Here it is shown how the share of As replaced by P can be found at which the density of Al2SbAs (P3m1) equals 3.878 g/cm³ to within 0.030 g/cm³. Each run is a calculation with PET-MAD-S 1.6 in UPET 0.3.1. Calculations can be run only at the following settings: 0, 33.3, 66.7 and 100 %.

At 0 %, the first run gives 3.973 g/cm³. The first run was made at an end of the range, and the value obtained was too high. Only the settings on one side therefore remain, so 66.7 % is tried next. It gives 3.636 g/cm³. A straight line through the last two runs reaches the target at about 19 %. The nearest setting available is 33.3 %, where 3.809 g/cm³ is obtained. For the target of 3.878 g/cm³, the two neighbouring settings 0 % and 33.3 % bracket the value, but each misses it by more than the tolerance. The closest result is therefore taken: 3.809 g/cm³, obtained with 33.3 %. A linear estimate places the target at about 19 %.

For reference, every run made so far is given below, in order.

\begin{tabular}{lr}
\hline
share replaced (\%) & density (g/cm³) \\
\hline
0 & 3.973 \\
66.7 & 3.636 \\
33.3 & 3.809 \\
\hline
\end{tabular}